### Matching a target minimum direct gap within a set of crystals with the zinc-blende structure

Which of 13 crystals with the zinc-blende structure has a minimum direct gap of 5.546 eV (tolerance 0.200 eV)? Candidates are evaluated sequentially with PBE in GPAW.

The formation energy of the candidates, known from previous calculations, is listed below.

| candidate | formation energy (eV/atom) |
|---|---|
| BN | -1.178 |
| GeC | 0.377 |
| TiGe | 0.427 |
| YN | -1.466 |
| BAs | -0.020 |
| AgI | -0.369 |
| BP | -0.427 |
| GaAs | -0.349 |
| TiC | -0.209 |
| BaS | -1.882 |
| BeS | -1.074 |
| PbTe | -0.214 |
| InI | -0.483 |

The selection is guided by earlier results for crystals with the zinc-blende structure: in these, the minimum direct gap mostly falls as the formation energy rises. The search starts with TiGe: 0.229 eV. The last value lies below the target. Moving to a lower formation energy, BeS (-1.074 eV/atom) is calculated, and 5.588 eV is obtained. With this result, the crystal matching the target of 5.546 eV is found.